# Crystals that contain indium: search for a crystal with the required estimated Vickers hardness

Among 15 crystals that contain indium, a crystal with an estimated Vickers hardness of 6.87 GPa (tolerance 0.20 GPa) was sought. Each candidate was calculated in turn with LDA in CP2K 2026.2.

Earlier calculations had given the following values of formation energy for the candidates.

| candidate | formation energy (eV/atom) |
|---|---|
| In4SbAs3 (P-43m) | −0.168 |
| InN (zinc blende) | −0.197 |
| InP (wurtzite) | −0.215 |
| GaIn3Sb2As2 (Pmm2) | −0.142 |
| In4Sb3P (Pmm2) | −0.115 |
| GaIn3SbAs3 (Amm2) | −0.151 |
| In4BAsP4 (Imm2) | −0.004 |
| AlGaInN3 (P3m1) | −0.832 |
| AlIn2AsP2 (P3m1) | −0.302 |
| GaIn2Sb3 (P3m1) | −0.107 |
| GaIn2Sb2P (I-4m2) | −0.129 |
| Ga2InP3 (P3m1) | −0.325 |
| AlInP2 (P3m1) | −0.395 |
| GaIn2SbP2 (P3m1) | −0.203 |
| In3SbP2 (P3m1) | −0.133 |

The candidates were ordered using a trend found in earlier results for crystals that contain indium: those with a higher formation energy mostly had a lower estimated Vickers hardness.

1. A first calculation for AlGaInN3 returned 13.04 GPa.
2. The value was above the target. Ga2InP3 followed, with a higher formation energy of −0.325 eV/atom, and yielded 6.96 GPa.

This crystal fulfilled the target, 6.87 GPa, and the search ended after two runs.